Search among crystals that contain phosphorus for a target minimum direct gap

Of 8 crystals that contain phosphorus, which reaches a minimum direct gap of 1.625 eV, within 0.040 eV? Calculations with PBEsol in SIESTA answer this, one candidate at a time. The crystal structures had been relaxed with PBE before these calculations. The mean atomic mass of each candidate is already known:

| candidate | structure | mean atomic mass (u) |
|---|---|---|
| Al2Ga3P5 | I-4m2 | 41.8 |
| GaPO4 | C222_1 | 27.4 |
| Al3InP4 | P3m1 | 40.0 |
| Ti2AlPd2P | R3m | 61.1 |
| Al5SbAs3P | Imm2 | 51.2 |
| Y3BePS4 | P-43m | 48.3 |
| ScAl2BP4 | P3m1 | 29.2 |
| Ga5As4P | R3m | 67.9 |

For crystals that contain phosphorus, earlier results link a higher mean atomic mass to a smaller minimum direct gap in most cases. The choice follows this rule. First candidate: GaPO4. Its minimum direct gap comes out as 4.298 eV. This is too high, so the next candidate has a higher mean atomic mass: Ti2AlPd2P, with 61.1 u. It gives 0.546 eV. Following a linear estimate, the target should lie at a mean atomic mass of about 51.4 u. No remaining crystal is closer to this than Al5SbAs3P, at 51.2 u. Its result is 1.064 eV. Drawing a straight line through the two most recent results points to a mean atomic mass of roughly 40.5 u. Among the candidates left, Al3InP4 lies closest, at 40.0 u, and its calculation returned 1.607 eV. That is close enough to the target, and this crystal is the one looked for.